The minimum direct gap of Mg2ZnO3 (I4/mmm) depends on the biaxial strain in the (001) plane. We look for the biaxial strain in the (001) plane that gives 5.02 eV, within 0.01 eV. For this we run HSE06@PBE calculations in GPAW 26.7.0. The atomic positions and cells had already been relaxed with PBEsol. Only a fixed set of settings is available. These are 0, +0.75, +1.5 and +2.25 %.

The first run is at 0 %. It gives 5.08 eV. The first run sits at one end of the available settings. Its value is too high. Settings on one side remain to be tried. Next comes +0.75 %, with a result of 5.01 eV. This result matches 5.02 eV within the tolerance. So the search is complete.